For K2SnCl6 (Fm-3m), we seek the biaxial strain in the (001) plane that yields a strain normal to the plane of 1.0 % to within 0.2 %, by means of PBEsol calculations in GPAW. The settings considered here are limited to -2, -1, +1 and +2 %.

At −2 %, the first run returns 2.0 %.

The result to date is too high. It is established that a crystal that is stretched in a plane usually gets thinner across it, so the search continues with −1 %, for which a value of 1.0 % is obtained.

The result agrees with 1.0 % to within the tolerance, so the search ends here, after two runs in total.